Among bismuth-doped crystals, one crystal with the wanted substitution energy

Among 10 bismuth-doped crystals, a crystal is sought whose substitution energy is 2.64 eV, within 0.10 eV. Each candidate is calculated in turn with SevenNet-0, using SevenNet 0.13.0. Earlier calculations give the distance to the site's neighbours of each candidate, listed below.

| candidate | crystal structure | defect | mean distance to neighbours (Å) |
|---|---|---|---|
| In2S3 | R-3c | Bi-doped, cell of 40 atoms | 2.787 |
| Ge3Sn3TeSe5 | P3m1 | Bi-doped, cell of 36 atoms | 3.121 |
| Si3Sn | P3m1 | Bi-doped, cell of 36 atoms | 2.673 |
| SnSeS | Imma | Bi-doped, cell of 24 atoms | 2.863 |
| Si3Ge2SnC2 | P3m1 | Bi-doped, cell of 32 atoms | 2.498 |
| GeO2 | P4_2/mnm | Bi-doped, cell of 24 atoms | 2.138 |
| GeSnO4 | P-42_1m | Bi-doped, cell of 24 atoms | 2.204 |
| ZnS | wurtzite | Bi-doped, cell of 36 atoms | 2.601 |
| SiGe3O8 | C2/m | Bi-doped, cell of 36 atoms | 2.132 |
| Zr2TiN3 | I4/mmm | Bi-doped, cell of 30 atoms | 2.493 |

For bismuth-doped crystals, previous results indicate that the substitution energy is mostly lower where the distance to the site's neighbours is larger. Candidates are chosen accordingly.

First, Bi-doped SnSeS is calculated, giving 0.48 eV. Since the result is too low, Bi-doped Si3Ge2SnC2 is chosen next for its smaller distance to the site's neighbours of 2.498 Å. The result is 0.70 eV. As the value is below the target, Bi-doped GeSnO4 is tried next, having a smaller distance to the site's neighbours (2.204 Å). It yields 2.68 eV. This lies within the tolerance of the target, and the crystal is the one looked for. The search ends after three runs.